At which pressure does the mean nearest-neighbour distance of Au8S (F-43m) reach 2.5918 Å, within 0.0010 Å? We answer this with r2SCAN calculations in VASP. Keep in mind that runs can be done at 0, 2, 4 and 6 GPa and nowhere in between.

Start with 0 GPa: the result is 2.6019 Å.

So far the result is too high. We know that pressure usually brings the atoms closer together, so we move to 4 GPa and get 2.5919 Å.

The search is done: 4 GPa gives 2.5919 Å, close enough to 2.5918 Å. It took two runs.